Among 11 crystals of space group Imm2 that contain oxygen, which one has a band gap of 1.0 eV, within 0.1 eV? To answer this, we calculate the band gap with PBEsol in Quantum ESPRESSO, one candidate after another.

Earlier calculations give the formation energy for every candidate. The following table lists them.

```
candidate  formation energy (eV/atom)
BaCaTi2O6                       -3.21
NaLaRu2O6                       -1.77
Hf2SiPbO8                       -2.56
CrReW2O12                       -1.90
BaSrNiO3                        -2.13
BaSrPdO3                        -2.07
Hf2TiSiO8                       -3.20
SiGe2SnO8                       -1.92
CrW2TeO12                       -1.60
Hf2SiGeO8                       -2.82
Ca3MgCdO5                       -2.56
```

The choice is guided by a trend. For crystals of space group Imm2 that contain oxygen, those with a higher formation energy mostly show a smaller band gap.

We begin with Hf2TiSiO8. The result is 2.3 eV. The result lies above the target. We therefore turn to a crystal with a higher formation energy: Hf2SiPbO8, at -2.56 eV/atom. Its value is 1.0 eV. This is the crystal we were looking for.